For Se (P3_121), we looked for the strain along [0001] under uniaxial stress at which the minimum direct gap was 0.444 eV, give or take 0.020 eV. We ran PBE+D3(BJ) in Quantum ESPRESSO at one setting after another. We could only run calculations at -1, 0, +1 and +2 %, so we limited the search to these settings.

Our first run was at 0 %. It gave 0.510 eV.

The value was above the target, but a single run did not show the direction to move in. We tried +1 % next and got 0.396 eV.

We had run out of settings to try. The two neighbouring settings 0 % and +1 % bracketed the target of 0.444 eV, yet both missed the tolerance. Of the two, +1 % came closer, giving 0.396 eV. A linear estimate between them put the target at roughly +0.6 %.